Given 10 crystals of space group P-4m2, we look for one whose volume per atom equals 28.71 Å³ within 0.70 Å³, calculating candidates one by one with PBE in VASP 6.6.1.

The table lists the known mean atomic mass of every candidate.

```json
[
  {"candidate": "ZrTiS4", "mean atomic mass (u)": 44.56},
  {"candidate": "ZrTiSe4", "mean atomic mass (u)": 75.83},
  {"candidate": "CsK3Li2La2Cl12", "mean atomic mass (u)": 48.37},
  {"candidate": "KCuTeN2", "mean atomic mass (u)": 51.65},
  {"candidate": "InCuH2O2", "mean atomic mass (u)": 35.40},
  {"candidate": "AlSbAs2", "mean atomic mass (u)": 74.65},
  {"candidate": "La2InAgSb4", "mean atomic mass (u)": 123.44},
  {"candidate": "Fe2PCl", "mean atomic mass (u)": 44.53},
  {"candidate": "ZrTiO4", "mean atomic mass (u)": 33.85},
  {"candidate": "KLiTiN2", "mean atomic mass (u)": 24.38}
]
```

Earlier results for crystals of space group P-4m2 show that those with a higher mean atomic mass mostly have a larger volume per atom. This guides the choice of the next candidate.

We begin with ZrTiO4 and obtain 10.86 Å³.

The result falls short of the target. We therefore choose La2InAgSb4, whose mean atomic mass is higher (123.44 u), and obtain 28.14 Å³.

The search therefore ends with this crystal.